Task: find the pressure at which In3Cu2Ag5 (Pm) has a density of 8.947 g/cm³, give or take 0.030 g/cm³. Each run uses PBE in the unnamed code. Runs are only possible at 0, 1.5, 3 and 6 GPa.

Run one, at 0 GPa, returns 8.741 g/cm³.

The current value is too low. It is known that pressure raises the density. This points towards 3 GPa, which gives 9.112 g/cm³.

From the last two runs, a linear estimate gives roughly 1.7 GPa. The closest setting we can use is 1.5 GPa. There the value is 8.939 g/cm³.

This is within the tolerance, so the search ends.